This section finds the thickness of a film with (001) faces that gives FeNi (Pmma) a mean nearest-neighbour distance of 2.4233 Å, within 0.0020 Å. All runs used PBEsol as implemented in the unnamed plane-wave code. Only 4.3, 8.6, 12.9 and 17.2 Å are available as settings for the runs.

The run at 12.9 Å gives 2.4368 Å. Too high. The next run, at 17.2 Å, shows which way to go: it gives 2.4436 Å. Since the result moved away from the target, we tried 8.6 Å instead. It gives 2.4235 Å. This lies within the tolerance, which ends the search after three runs.